We search for the biaxial strain in the (001) plane that brings the volume per atom of SiO2 (C2/c) to 14.810 Å³ ± 0.030 Å³, using PBE in GPAW. Calculations are available only at -2.25, -1.5, -0.75 and 0 %.

We start at 0 % and obtain 15.523 Å³. The value so far is too high. Since stretching a crystal usually gives it more volume, the next run uses −0.75 %, which gives 15.279 Å³.

A straight line through the two latest results crosses the target at roughly −2.19 %. With −2.25 % as the nearest available setting, the run gives 14.824 Å³. That matches the target of 14.810 Å³ within the tolerance, and the search stops here.